Target: a Fermi velocity of 3.851 ×10⁵ m/s, within 0.100 ×10⁵ m/s, from a pool of 13 crystals of space group P3m1. Each run covers one candidate, using r2SCAN+rVV10 in VASP 6.6.1. The structures had been relaxed beforehand with PBEsol. Known values of mean atomic mass for all candidates:

| candidate | mean atomic mass (u) |
|---|---|
| NiPdPt | 120.06 |
| In2AgAu | 133.62 |
| TiMoC | 51.94 |
| ZrNbN2 | 53.04 |
| WMoN2 | 76.95 |
| GaCuSeS | 61.08 |
| FeCoNi | 57.82 |
| CoIrMo2 | 110.76 |
| TiWC | 81.24 |
| CoNiPt | 104.24 |
| ZrMoN2 | 53.80 |
| VGeSnC | 63.57 |
| Ni2BrN | 52.82 |

Earlier results for crystals of space group P3m1 show that those with a higher mean atomic mass mostly have a higher Fermi velocity. This guides the choice of candidates.

A first run on TiMoC yields 2.067 ×10⁵ m/s.

The value lies below the target. Next is TiWC, whose mean atomic mass of 81.24 u is higher, and it gives 2.364 ×10⁵ m/s.

Too low. Moving to a higher mean atomic mass, we try CoNiPt (104.24 u) and get 3.794 ×10⁵ m/s.

With this result, the crystal that was looked for is found after three runs.